## How to set the pressure so that TaNbCo6 (P4/mmm) reaches a chosen lattice parameter c

At what pressure does TaNbCo6 (P4/mmm) reach a lattice parameter c of 7.044 Å, to within 0.007 Å? Calculations with PET-OMAD-S in UPET can settle this. You can't pick an arbitrary value here. Runs are possible only at 0, 4, 8, 12 and 16 GPa.

At 0 GPa the result is 7.178 Å. At this point the result is too high. The physics helps here: pressure usually shortens the lattice parameters. So 8 GPa is the sensible next step, and it returns 7.098 Å. A linear estimate from the last two runs says about 13.4 GPa. So the next run is at 12 GPa, the nearest available, giving 7.069 Å. Drawing a straight line through the last two points puts the target near 15.4 GPa. The closest setting I can use is 16 GPa, and it gives 7.043 Å. That is within the tolerance, so the search stops here.